**Exercise: tuning the mean nearest-neighbour distance of Sr5TeSe4 (I4/m) through the thickness of a film with (100) faces**

The task is to find the thickness of a film with (100) faces that brings the mean nearest-neighbour distance of Sr5TeSe4 (I4/m) to 3.072 Å, within 0.003 Å. Each run is a calculation with r2SCAN in the unnamed code. The allowed settings are 5, 9.9, 14.9 and 19.9 Å, and no others.

The first run is at 5 Å. It gives 3.013 Å. A first result below the target at the outermost setting leaves only one direction open. The search therefore turns to 14.9 Å and finds 3.072 Å. That is close enough to 3.072 Å. No further run is needed.